Using the unnamed code with PBE, we search for the thickness of a film with (11-20) faces that gives NaLaSeO (R3m) a mean nearest-neighbour distance of 2.4705 Å, accepting any result within 0.0050 Å of this value. The setup permits computations at 4, 8, 12 and 16 Å, and no further settings are included in the series.

The first run, at 8 Å, gives 2.3745 Å. Since the value is too low and a single point cannot indicate which way to proceed, a second run at 4 Å follows. It gives 2.3399 Å. The last step went the wrong way, so the next run is made on the other side, at 12 Å, and gives 2.4599 Å. The last step went in the right direction but not far enough, so we continue further to 16 Å, which gives 2.4735 Å. This lies within the tolerance around the target of 2.4705 Å, so the search ends here after four runs.